The question is at which pressure the volume per atom of Li2TiWO6 (R3) reaches 9.99 Å³, within 0.05 Å³. We answer it with PBE calculations in GPAW. Only 0, 3, 6 and 9 GPa are possible settings for a run here.

The first run, at 0 GPa, gives 10.91 Å³. The value so far is too high. Since pressure lowers the volume per atom, the next setting to try is 3 GPa, and it gives 10.55 Å³. A linear estimate through the last two runs points to about 7.7 GPa. We run the nearest setting, 9 GPa, and obtain 9.99 Å³. That lands within the tolerance around the target 9.99 Å³, and we stop.